Here's a search through 10 crystals that contain sulfur for a density of 6.08 g/cm³ (tolerance 0.09 g/cm³). Each density is a PET-MAD-S 1.6 calculation in UPET, done one candidate at a time.

Here are the candidates with their known mean atomic mass:

```json
[
  {"candidate": "Tl3SbS4", "structure": "I-43m", "mean atomic mass (u)": 108},
  {"candidate": "SrCd2S3", "structure": "Cmmm", "mean atomic mass (u)": 68},
  {"candidate": "SnSb2Te2S2", "structure": "I-4m2", "mean atomic mass (u)": 97},
  {"candidate": "AlAgSeS", "structure": "I2_12_12_1", "mean atomic mass (u)": 61},
  {"candidate": "Rb4TeS", "structure": "R-3m", "mean atomic mass (u)": 84},
  {"candidate": "Pb6SeS5", "structure": "P-6m2", "mean atomic mass (u)": 124},
  {"candidate": "PdS", "structure": "P4_2/mmc", "mean atomic mass (u)": 69},
  {"candidate": "Zn4TeS3", "structure": "P3m1", "mean atomic mass (u)": 61},
  {"candidate": "MgCdSeS", "structure": "Pmm2", "mean atomic mass (u)": 62},
  {"candidate": "ZrHfS4", "structure": "P-4m2", "mean atomic mass (u)": 66}
]
```

Among crystals that contain sulfur, the earlier data show mean atomic mass and density mostly rising together: a higher mean atomic mass usually means a higher density. The choice of candidates follows that.

Starting with AlAgSeS, the calculated density is 4.47 g/cm³. Since the result is below the target, I picked a crystal with a higher mean atomic mass, SnSb2Te2S2 with 97 u, and got 5.69 g/cm³. A straight line through the last two results puts the target at a mean atomic mass of about 109 u. Of the candidates left, Tl3SbS4 is closest (108 u), and it gives 6.15 g/cm³. This one meets the target of 6.08 g/cm³, so the search ends here after three runs.